Among 10 crystals that contain barium, we look for one with a minimum direct gap of 4.086 eV, within 0.100 eV. The minimum direct gap is calculated with HSE06@PBE in GPAW 26.7.0 for one candidate after another. The crystal structures used here had been relaxed beforehand with PBEsol. Each candidate's mean atomic mass is already available. The table below collects these values.

```
candidate,structure,mean atomic mass (u)
BaZrO3,cubic perovskite,55.3
BaHg2Si2S7,Pc,68.3
BaSrZr2O6,R3m,50.3
BaZnO2,P3_121,58.7
BaCaZrHfO6,Pmmm,54.3
BaZnCl2F2,R-3m,51.9
BaCaS2,R-3m,60.4
BaTa2O6,Pbam,66.1
BaPCl,Cc,67.9
BaGaSiH,P3m1,59.0
```

Among crystals that contain barium, a higher mean atomic mass has mostly gone together with a smaller minimum direct gap in earlier results, and this guides our choice.

Our first candidate, BaGaSiH, has a minimum direct gap of 1.510 eV.

Since we are below the target, we choose a crystal with a lower mean atomic mass. BaSrZr2O6, at 50.3 u, gives 5.197 eV.

The last two results, joined by a straight line, reach the target at a mean atomic mass of roughly 52.9 u. BaZnCl2F2, with 51.9 u, is the nearest candidate left, and its result is 5.422 eV.

The result for BaZnCl2F2 moved away from the target, against the rule of thumb, so the mean atomic mass is not all that counts. We continue the search. Since we are above the target, we choose a crystal with a higher mean atomic mass. BaZnO2, at 58.7 u, gives 4.061 eV.

This crystal meets the requirement, which completes the search.